This workflow looks for the biaxial strain in the plane normal to [001] that brings the volume per atom of InP (zinc blende) to 25.60 Å³, with a tolerance of 0.04 Å³. The calculations use PBEsol in the unnamed code. Runs are available only at the following settings: -3, -2.5, -2, -1.5, -1, -0.5, 0, +0.5, +1, +1.5, +2 and +2.5 %.

The search starts at 0 %, where the result is 25.39 Å³. The current result is too low. Since stretching a crystal usually gives it more volume, the next setting is chosen on the side that corrects this, which is +2.5 %. It gives 25.92 Å³. A linear estimate from the last two results places the target near +0.99 %. The next run is therefore at +1 %, the closest setting available, and it gives 25.61 Å³. The search is complete after three runs, because this value is within the tolerance.

Each run mentioned above is summarised in the table that follows, in the order it was made.

| strain (%) | volume per atom (Å³) |
|---|---|
| 0 | 25.39 |
| 2.5 | 25.92 |
| 1 | 25.61 |